The aim is to find, among 10 crystals of space group P-3m1 that contain sulfur, one whose density comes to 6.2 g/cm³, within 0.1 g/cm³. I ran PBE in VASP 6.6.1 for one candidate at a time. I already had the mean atomic mass of each candidate. The list follows.

```json
[
  {"candidate": "Cd2PbSe2S", "mean atomic mass (u)": 103.67},
  {"candidate": "Ba2ZrHfS6", "mean atomic mass (u)": 73.67},
  {"candidate": "Nb4CS2N", "mean atomic mass (u)": 57.72},
  {"candidate": "Y2SO2", "mean atomic mass (u)": 48.37},
  {"candidate": "GeSn2S3", "mean atomic mass (u)": 67.70},
  {"candidate": "CrAuS2", "mean atomic mass (u)": 78.27},
  {"candidate": "Gd8SeS3O8", "mean atomic mass (u)": 78.06},
  {"candidate": "Zn3Te2S", "mean atomic mass (u)": 80.57},
  {"candidate": "MgCu2SnS4", "mean atomic mass (u)": 49.79},
  {"candidate": "MgPb2SeS2", "mean atomic mass (u)": 96.97}
]
```

Earlier results show that, among crystals of space group P-3m1 that contain sulfur, a higher mean atomic mass mostly goes with a higher density. This guided which candidate I tried next.

For the first candidate, MgCu2SnS4, I obtained 3.6 g/cm³.

Too low. I picked Zn3Te2S next, with a higher mean atomic mass of 80.57 u, and obtained 6.2 g/cm³.

With this result within the tolerance, the search is over after two runs, and this is the crystal I was after.